The goal is the thickness of a film with (010) faces at which NiPdSi2 (P2_1/m) has a work function of 4.476 eV, to within 0.010 eV. Runs use PBE in CP2K 2026.2. Structures come from an earlier relaxation with PBEsol. Runs are restricted to 5.1, 6.8, 8.5 and 10.2 Å, and no other settings can be requested.

Starting at 8.5 Å, the result is 4.641 eV. The value is too high. With a single point the direction is unclear, so we try 6.8 Å, which gives 4.562 eV. The last step went the right way but not far enough, so the next run is at 5.1 Å. It gives 4.469 eV. This is within the tolerance, so the search ends.